Target density for Si3Pb3N8 (P-6) through adjustment of the share of Pb replaced by Hf

We want to find the share of Pb replaced by Hf at which Si3Pb3N8 (P-6) has a density of 6.584 g/cm³, give or take 0.020 g/cm³. The runs use PBE in VASP 6.6.1. The choice is limited to 0, 33.3, 66.7 and 100 %. Runs at other settings are not possible.

We start at 33.3 % and obtain 6.764 g/cm³. Since the result is too high and the direction is not yet known, a second run follows at 100 %, giving 6.342 g/cm³. A straight line through the last two runs reaches the target at about 62 %. The nearest available setting is 66.7 %, which gives 6.588 g/cm³. The result lies within the tolerance, which completes the search after three runs.